# Selecting crystals of space group R-3m that contain selenium by elastic constant C12

Goal: find, among 8 crystals of space group R-3m that contain selenium, a crystal whose elastic constant C12 is within 1 GPa of 41 GPa. The elastic constant C12 of each candidate is calculated separately with PET-OMAD-S in UPET.

For each candidate, the formation energy is known from earlier calculations:

| candidate | formation energy (eV/atom) |
|---|---|
| CsScSe2 | −1.610 |
| LiYSe2 | −1.728 |
| Y4Se3 | −1.598 |
| CsYSe2 | −1.764 |
| MgCdSe2 | −0.846 |
| CsLaSe2 | −1.692 |
| GaInSe2 | −0.406 |
| CdSnSe2 | −0.459 |

Among crystals of space group R-3m that contain selenium, a higher formation energy has mostly gone with a higher elastic constant C12 in earlier results, and the search uses this as a guide. Candidate 1, CsLaSe2, yields 21 GPa. Since the value is below the target, the next candidate has a higher formation energy: CdSnSe2 at −0.459 eV/atom, giving 43 GPa. Too high. Next is Y4Se3, whose formation energy is lower at −1.598 eV/atom. Result: 30 GPa. Too low. Next is MgCdSe2, whose formation energy is higher at −0.846 eV/atom. Result: 41 GPa. This crystal meets the target of 41 GPa, and the search stops here.